Aim: find the biaxial strain in the (001) plane at which BaSrSi4 (I-4m2) has an in-plane stress of 0.714 GPa, within 0.100 GPa. Method: PET-OMAD-S, run in UPET. Calculations are limited to -1.5, -0.75, +0.75 and +1.5 %.

Starting at -1.5 %, the value comes out at -1.655 GPa. So far the result is too low. It is known that more stretching needs more tensile stress. The search therefore moves to -0.75 %, which gives -0.791 GPa. On a linear estimate the target lies at about +0.56 %. The nearest setting that can be used is +0.75 %. It gives 0.693 GPa. That is within the tolerance, so the search ends here.

The runs so far, listed in the order in which they were carried out.

| strain (%) | in-plane stress (GPa) |
|---|---|
| -1.5 | -1.655 |
| -0.75 | -0.791 |
| 0.75 | 0.693 |